Looking among crystals with the fluorite structure for a given density

We want to find, among 9 crystals with the fluorite structure, a crystal whose density is 10.1 g/cm³, allowing 0.3 g/cm³. The density is calculated for one candidate after another with PBEsol+D3(BJ) in VASP 6.6.1.

The table below lists the known mean atomic mass of each candidate.

```
candidate,mean atomic mass (u)
NiSi2,38
PbF2,82
HfO2,70
PbO2,80
SnO2,50
CeO2,57
MgH2,9
SrCl2,53
LuH2,59
```

Among crystals with the fluorite structure, a higher mean atomic mass has mostly gone with a higher density in earlier results. We use this to decide which candidate to try.

Our first choice is NiSi2. The result is 5.0 g/cm³. The result falls short of the target. Next comes HfO2, with a higher mean atomic mass of 70 u, and it gives 11.2 g/cm³. A straight line through the last two results puts the target at a mean atomic mass of about 64 u. Of the remaining candidates, LuH2 comes nearest (59 u), and it gives 9.9 g/cm³. This is the crystal we were looking for, and the search ends here.